To find a minimum direct gap of 3.8 eV, within 0.2 eV, among 16 crystals of three elements, we calculate the minimum direct gap of single candidates in turn, with LDA in GPAW 26.7.0. Before these calculations, the structures were relaxed with a different method, PBE. Each candidate's mean atomic mass is already available. The table below collects these values.

```
candidate                  mean atomic mass (u)
Mg3Te2S (I-4m2)                            60.0
AlIn4P5 (I-4)                              64.1
Al3InO6 (Cm)                               29.2
LiAlF4 (R-3m)                              18.3
ZnSnO3 (C2/m)                              46.4
Si7SnC8 (P3m1)                             25.7
TiSi2C3 (P3m1)                             23.3
KAlO2 (Fd-3m)                              24.5
NaTaO3 (cubic perovskite)                  50.4
Zn2TeSe (P3m1)                             84.3
AlIn3O6 (R3)                               46.7
Rb5AgSe3 (P-62m)                           85.8
ZnCd2Te3 (P3m1)                           112.2
LiInF4 (R-3m)                              33.0
ZrSi3O8 (C222)                             25.3
SnPb3Te4 (P4/mmm)                         156.3
```

A useful guide comes from earlier results for crystals of three elements. Those with a higher mean atomic mass mostly have a smaller minimum direct gap, so we pick candidates with this in mind.

1. Our first candidate, ZnCd2Te3, has a minimum direct gap of 0.4 eV.
2. We fall short of the target, so the next candidate is LiInF4, with a lower mean atomic mass of 33.0 u. Its result is 3.9 eV.

This crystal meets the requirement, which completes the search.